Which of 12 crystals that contain lanthanum has a formation energy of −0.7015 eV/atom, within 0.0900 eV/atom? The formation energy is calculated for one candidate at a time, with TM in VASP. Below is the mean nearest-neighbour distance of each candidate, taken from earlier calculations.

| candidate | structure | mean nearest-neighbour distance (Å) |
|---|---|---|
| LaNbO4 | I4_1/a | 1.9774 |
| LaNbSe4 | I4_1/a | 2.5235 |
| La4SnPb3O4 | I4mm | 2.6454 |
| LaWO4 | Cmmm | 2.0339 |
| La2MgSiO6 | R-3 | 1.9656 |
| LaSiO | R-3m | 2.4017 |
| La2MgHfO6 | R-3 | 2.1266 |
| La2MgGeO6 | R-3 | 2.0249 |
| LaNbS4 | I4_1/a | 2.4002 |
| La4Sn3PbO4 | I4mm | 2.6214 |
| La2MgTiO6 | R-3 | 2.0600 |
| LaZnSi | P6_3/mmc | 2.6921 |

The choice is guided by earlier results. In crystals that contain lanthanum, a larger mean nearest-neighbour distance mostly comes with a higher formation energy. For La4SnPb3O4, the first candidate, the calculation gives −2.2272 eV/atom. That is too low. So a crystal with a larger mean nearest-neighbour distance comes next: LaZnSi, whose mean nearest-neighbour distance is 2.6921 Å. It gives −0.6959 eV/atom. This is within the tolerance. It is the crystal we were looking for.